We determine the thickness of a film with (100) faces at which NbPSe (Immm) has a surface energy of 1.031 J/m². The tolerance is 0.010 J/m². Calculations use PET-OMat-S as implemented in UPET. Calculations are available only at 3.4, 5.1, 6.9 and 8.6 Å.

The first run, at 6.9 Å, gives 1.066 J/m². This value is too high. One run does not show the direction, so we try 3.4 Å. It gives 0.803 J/m². The results at 3.4 Å and 6.9 Å bracket the target. The next run uses 5.1 Å, between the two. This yields 1.032 J/m². The search is complete after three runs, as this result lies within the tolerance.